The question is which biaxial strain in the (0001) plane brings the band gap of Zn2SeS (P3m1) to 1.340 eV within 0.006 eV. It is answered by runs with PBE+D3 in Quantum ESPRESSO. The structures were not relaxed with the method used here. They were relaxed with PBE first. Runs are possible only at -4.5, -3, -1.5 and 0 %.

The first run, at 0 %, gives 1.379 eV. The first run used an end setting. Its result is too high. So the remaining candidates all lie on one side. The run at -1.5 % comes next. It yields 1.376 eV. The result is still short of the target, though it moved the right way. The next run, at -3 %, gives 1.341 eV. The result is close enough to the target. No further runs are needed.

Each run above appears in the table below. The rows follow the order of the runs.

```
strain (%)  band gap (eV)
0                   1.379
-1.5                1.376
-3                  1.341
```